Search for a wanted ionisation energy among films that contain silicon

We look for a crystal with an ionisation energy of 6.36 eV, within 0.10 eV, among 9 films that contain silicon. Candidates are calculated one at a time with PBE, using VASP 6.6.1. Structural relaxation was done in advance with PBEsol, and these calculations start from the relaxed structures. Previous calculations provide the band gap for all candidates, summarised here.

| candidate | crystal structure | film | band gap (eV) |
|---|---|---|---|
| SnGeSiC(11-20) | R3m | 7.5 Å | 0.146 |
| Sr2Si(010) | Pnma | 10.2 Å | 0.170 |
| BaAlSiH(11-20) | P3m1 | 10.8 Å | 0.499 |
| SiO2(001) | P4_12_12 | 8.8 Å | 3.671 |
| Si3Ge2(110) | C2/m | 7.7 Å, H-capped | 1.499 |
| LaTaSi2O8(100) | I-4m2 | 10.3 Å | 3.066 |
| Si2Ge(11-20) | P3m1 | 3.9 Å, H-capped | 2.138 |
| SiGe3(10-10) | P6_3mc | 10.3 Å, H-capped | 0.785 |
| Si5Ge(100) | Imm2 | 7.7 Å, H-capped | 1.187 |

Among films that contain silicon, a larger band gap has mostly gone together with a higher ionisation energy in earlier results, and the search uses this to choose the next candidate.

A first calculation for SiGe3(10-10) gives an ionisation energy of 4.43 eV. Since the value is too low, the next choice is Si2Ge(11-20), with a larger band gap of 2.138 eV. The result is 5.03 eV. The result is below the target. We therefore move to a crystal with a larger band gap, namely LaTaSi2O8(100) (3.066 eV), which gives 6.96 eV. The search stops here. Based on the results collected and the rule used for the search, the crystal we are looking for should have a band gap between 2.138 eV and 3.066 eV, but no candidate that has not yet been tried lies in that interval. The nearest value found was 6.96 eV, for LaTaSi2O8(100).